## Finding the share of Cd replaced by Zn that gives CdCN2 (R-3m) a set electronic permittivity

Task: find the share of Cd replaced by Zn at which the electronic permittivity of CdCN2 (R-3m) reaches 4.146 within 0.020, using r2SCAN calculations in the unnamed plane-wave code. Runs are possible only at 0, 33.3, 66.7 and 100 %.

Start at 100 %, which gives 4.488.
With the extreme setting the value is too high, which leaves settings on one side only. 66.7 % comes next and gives 4.382.
Not far enough yet. Further on, at 0 %, the result is 4.143.
This matches 4.146 within the tolerance. The search ends after three runs.